For GeSeS (P3m1), the question was at which share of Ge replaced by Sn its volume per atom would equal 22.97 Å³, to within 0.20 Å³. Runs with PET-MAD-S 1.6+D3(BJ) in UPET were made to answer it. Runs could be performed only at 0, 33.3, 66.7 and 100 %.

The first value obtained, at 100 %, was 24.39 Å³. Since the first run was at the limit of the range and gave too high a value, every remaining candidate lay on one side of it. The following run used 33.3 % and returned 22.32 Å³. A linear estimate from the last two runs put the target at about 54 %, so the next run was made at the nearest available setting, 66.7 %. It gave 23.45 Å³. The target of 22.97 Å³ lay between the results for 33.3 % and 66.7 %, which were neighbouring settings, but neither result was within the tolerance. The closer of the two was 66.7 %, with 23.45 Å³. A straight line between the two results reached the target at about 53 %.